Calculations with optB88-vdW in CP2K 2026.2 are used to find a pressure for BaAgBi (P6_3/mmc). At that setting, the density should equal 7.52 g/cm³ within 0.02 g/cm³. Runs are possible at 0, 0.5, 1 and 1.5 GPa, and at no other setting.

At 0 GPa, the starting point, the value is 7.32 g/cm³. So far the result is too low. It is known that pressure raises the density. The search therefore moves to 0.5 GPa. The value there is 7.43 g/cm³. On a linear estimate, the target lies at about 0.91 GPa. The nearest setting we can use is 1 GPa. There the value is 7.53 g/cm³. The result is close enough to 7.52 g/cm³. The search is complete after three runs.